The aim of this search is to find the biaxial strain in the (11-20) plane at which the minimum direct gap of CuCN (P6mm) reaches 1.85 eV, within 0.01 eV. Each run is an r2SCAN calculation in VASP. No run can be made at settings other than -1.2, 0, +1.2 and +2.4 %.

The starting point is 0 %, and the result there is 1.80 eV.

The value is too low. Since one run alone does not tell which direction raises it, a second run follows at +1.2 %, giving 1.85 eV.

This result is within the tolerance, so the search ends here.